In this exercise we look among 16 crystals that contain cobalt for one with a density of 7.94 g/cm³, within 0.20 g/cm³. The density is calculated for one candidate at a time with PET-OMat-S in UPET. For each candidate we already know the mean atomic mass, as listed below.

```
candidate,structure,mean atomic mass (u)
Co3Sn2,R-3m,82.84
Al4CoNiPt2,I4mm,76.96
Li2Co3Ni3C2,P-4m2,39.08
Sr2CoWS6,Fm-3m,61.04
Fe3Co2,I4/mmm,57.08
Co7PtSi4,Pmm2,60.00
TiMn2Co4Sb,P4/mmm,64.40
FeCoO3,R-3,32.55
FeCoNi2,R-3m,58.04
Co2P,P-62m,49.61
Co8Si3Ge,Pm,52.36
Co2Cu2Ag,R-3m,70.57
Ta3NbCo8,P3m1,92.27
AlCo2Ge2,P-3m1,58.02
FeCo3B4,Pm,34.49
Co3Ni2Ru,Pmmm,65.88
```

For crystals that contain cobalt, earlier results suggest that a higher mean atomic mass mostly goes with a higher density. This trend helps us decide which candidate to try next.

We start with Co2Cu2Ag, whose density comes out as 9.20 g/cm³. The result lies above the target. Following the rule of thumb, we pick a crystal whose mean atomic mass is lower, namely FeCoNi2 (58.04 u), and obtain 8.76 g/cm³. A straight line through the last two results puts the target at a mean atomic mass of about 34.69 u. Nearest remaining: FeCo3B4 (34.49 u), which gives 7.31 g/cm³. A straight line through the last two results puts the target at a mean atomic mass of about 44.72 u. Of the candidates left, Co2P is closest, at 49.61 u. It gives 7.68 g/cm³. Too low. A crystal with a higher mean atomic mass should bring us closer, so we try Co8Si3Ge with 52.36 u, which gives 7.99 g/cm³. This crystal is therefore the one we were looking for, and the search ends here.